# A crystal with a chosen density among crystals of space group R-3 that contain oxygen

For 13 crystals of space group R-3 that contain oxygen I look for a density of 8.589 g/cm³, allowing 0.200 g/cm³. The density is calculated in the unnamed code with r2SCAN, one candidate after another.

The mean atomic mass of each candidate is already known and is listed below.

| candidate | mean atomic mass (u) |
|---|---|
| Na2TaNbO6 | 41.6 |
| Li2TaVO6 | 34.2 |
| MgTiO3 | 24.0 |
| TaAg2AsO6 | 56.8 |
| BaTiO3 | 46.6 |
| Li2TaPO6 | 32.2 |
| La2MnGaO6 | 49.8 |
| SrTiO3 | 36.7 |
| TiAlBi2O6 | 58.9 |
| CaTiO3 | 27.2 |
| Lu6AlGaO12 | 66.9 |
| Na2MgC2O6 | 17.3 |
| Ba2LaTaO6 | 69.1 |

Among crystals of space group R-3 that contain oxygen, a higher mean atomic mass has mostly gone with a higher density in earlier results. I let this guide which candidate to try.

Beginning with MgTiO3, I get 3.901 g/cm³. To bring the value up I take Lu6AlGaO12, whose mean atomic mass of 66.9 u is higher. It yields 8.859 g/cm³. Too high. I therefore pick TaAg2AsO6, whose mean atomic mass is lower at 56.8 u, and obtain 8.611 g/cm³. The search is complete after three runs, since this is the crystal sought.